**Selecting among crystals that contain carbon by density**

Using PET-OMat-S in UPET, we calculate the density of 11 crystals that contain carbon one by one until a value of 3.490 g/cm³, within 0.300 g/cm³, is found. The mean atomic mass of each candidate is already known and is listed below.

```json
[
  {"candidate": "TaNb3Si4C8 (I-4m2)", "mean atomic mass (u)": 41.8},
  {"candidate": "Zr3Hf3Al6C10 (P3m1)", "mean atomic mass (u)": 49.6},
  {"candidate": "Nb4C4N (Cm)", "mean atomic mass (u)": 48.2},
  {"candidate": "PtSi2SnC2 (Imm2)", "mean atomic mass (u)": 65.7},
  {"candidate": "ScRe5Sn2C2 (I4/mmm)", "mean atomic mass (u)": 123.7},
  {"candidate": "SiC5 (P3m1)", "mean atomic mass (u)": 14.7},
  {"candidate": "Zr6C5N (C2/m)", "mean atomic mass (u)": 51.8},
  {"candidate": "GeSn6C5 (Cm)", "mean atomic mass (u)": 70.4},
  {"candidate": "Ta2SeC (Imm2)", "mean atomic mass (u)": 113.2},
  {"candidate": "Si6PbC7 (I-4m2)", "mean atomic mass (u)": 32.8},
  {"candidate": "Ta5NbC6 (Pmmm)", "mean atomic mass (u)": 89.1}
]
```

Earlier results for crystals that contain carbon show that those with a higher mean atomic mass mostly have a higher density. This guides the choice of candidates.

As the first candidate, GeSn6C5 has a density of 6.404 g/cm³.

This is above the target, so a crystal with a lower mean atomic mass is next: TaNb3Si4C8, with 41.8 u. It gives 5.561 g/cm³.

The value is too high. We therefore turn to SiC5, whose mean atomic mass is lower at 14.7 u, and obtain 3.346 g/cm³.

It is the crystal that was looked for, and the search ends here.